Target: lattice parameter a of 7.290 Å for Zn4Te3Se (R3m), within 0.030 Å. Setting to vary: share of Te replaced by S. Calculations with PBE in GPAW. Settings are limited to 0, 16.7, 50, 83.3 and 100 %. Other values cannot be run.

Initial setting 50 %. Got 7.079 Å. Value too low so far. Direction unknown, so tried 0 %. Got 7.423 Å. A line through the last two points hits the target near 19 %. Closest option is 16.7 %. Got 7.310 Å. That is within the tolerance. We stop here.